Selecting a crystal with a target volume per atom from crystals that contain strontium

We searched 9 crystals that contain strontium for a crystal whose volume per atom equals 36.6 Å³ to within 1.0 Å³, calculating one candidate at a time with LDA in VASP.

For all candidates, the mean atomic mass had been determined previously. The values are listed below.

```
candidate    structure  mean atomic mass (u)
BaSr3       Cu3Au type                 100.0
SrCuSi        P6_3/mmc                  59.8
BaSr3            Fm-3m                 100.0
SrCa3       Cu3Au type                  52.0
SrMg       zinc blende                  56.0
SrMg3       Cu3Au type                  40.1
SrCa           WC type                  63.8
SrBe3       Cu3Au type                  28.7
Sr3Ag       Cu3Au type                  92.7
```

Earlier results for crystals that contain strontium had shown a tendency for those with a higher mean atomic mass to have a larger volume per atom as well, and the search made use of this.

For SrCuSi, the first crystal calculated, the result was 21.3 Å³. The value was below the target. A crystal with a higher mean atomic mass, Sr3Ag at 92.7 u, was calculated next and yielded 36.2 Å³. This value agreed with the target of 36.6 Å³ within the tolerance, and the crystal was taken as the one sought.